The question is at which strain along [010] under uniaxial stress the density of TiVGe4 (F222) reaches 7.14 g/cm³, within 0.01 g/cm³. We answer it with PBEsol calculations in VASP 6.6.1. Keep in mind that the calculations are available at 0, +1, +2 and +3 % and at no other settings.

A first calculation at 0 % returns 7.26 g/cm³.

The current value is too high, and stretching a crystal usually lowers its density. This points to +2 % as the next setting. The run gives 7.14 g/cm³.

This falls inside the tolerance, so no further runs are needed. In total the search took two runs.